Finding the biaxial strain in the (0001) plane that sets the volume per atom of YGa4InN6 (P3m1)

The question is at which biaxial strain in the (0001) plane the volume per atom of YGa4InN6 (P3m1) reaches 12.953 Å³, within 0.010 Å³. Calculations with PBEsol in VASP answer it. Runs are available only at -1.5, -1, -0.5 and 0 %.

The first setting is 0 %. It gives 13.044 Å³.
So far the result is too high. Because stretching a crystal usually gives it more volume, the search moved to -1 %. That run gave 12.862 Å³.
A straight line through the last two results meets the target near -0.50 %. The run at -0.5 % gives 12.953 Å³.
This is within the tolerance of the target, so the search stops.